The task is to find, among 12 crystals of three elements, a crystal whose mean nearest-neighbour distance is 1.89 Å within 0.03 Å. We use PBEsol in VASP and calculate one candidate after the other. Before starting, here is the mean atomic mass of every candidate:

| candidate | mean atomic mass (u) |
|---|---|
| Zr2TaC (P6_3/mmc) | 93.9 |
| AlCo4Mo (F-43m) | 59.8 |
| Gd2SiGe (Amm2) | 103.8 |
| Li3NbO8 (I-42m) | 20.1 |
| HfTiB4 (Pmmm) | 44.9 |
| Na2TiCl6 (Fm-3m) | 34.1 |
| Al2NiMo (Heusler) | 52.2 |
| SrWSe4 (I4_1/a) | 97.9 |
| WGe2O5 (C2/m) | 51.1 |
| B2AsP (Cm) | 31.9 |
| Hf2Sb2O7 (Fd-3m) | 64.8 |
| NaCu3O2 (R-3m) | 40.9 |

For crystals of three elements, a higher mean atomic mass mostly goes with a larger mean nearest-neighbour distance, according to earlier results. This helps us decide which candidate to try. The first candidate is HfTiB4, and its mean nearest-neighbour distance comes out as 1.98 Å. Since we are above the target, we move to a lower mean atomic mass and try NaCu3O2, with a mean atomic mass of 40.9 u. This gives 1.88 Å. This lies within the tolerance of the target, so we have found our crystal.